The task is to find the pressure at which MgZnPI (P3m1) has a lattice parameter c of 6.7159 Å, to within 0.0400 Å. Calculations with PBE+D3, run in SIESTA 5.4.2, are used for this. The setting can take only the values 0, 2, 4 and 8 GPa, and each run uses one of these.

Starting at 0 GPa, the calculation gives 7.1202 Å.
Result so far: too high. Physical basis for the next step: pressure usually shortens the lattice parameters. Next setting: 2 GPa, giving 6.9068 Å.
A linear estimate gives about 3.8 GPa. The next run uses the nearest available setting, 4 GPa, and yields 6.7237 Å.
The result lies within the tolerance of the target value, and the search stops after three runs.